This section determines, by PBEsol calculations in VASP, the biaxial strain in the (001) plane that brings the volume per atom of Ga2In4Sb3P3 (Cm) to 27.284 Å³ within 0.050 Å³. The set of permitted settings is restricted to -1.6, -0.8, 0, +0.8 and +1.6 %.

At 0 % the calculation yields 27.674 Å³. It is known that stretching a crystal usually gives it more volume. With the present value too high, the next run uses -0.8 % and gives 27.423 Å³. A straight line through the two most recent runs puts the target at roughly -1.24 %. The next run uses -1.6 %, the closest possible setting, and yields 27.172 Å³. The target 27.284 Å³ is bracketed by the results for the adjacent settings -1.6 % and -0.8 %, and neither result is within the tolerance. Of the two, -1.6 % comes closer, at 27.172 Å³. Interpolating linearly, the target would be reached near -1.24 %.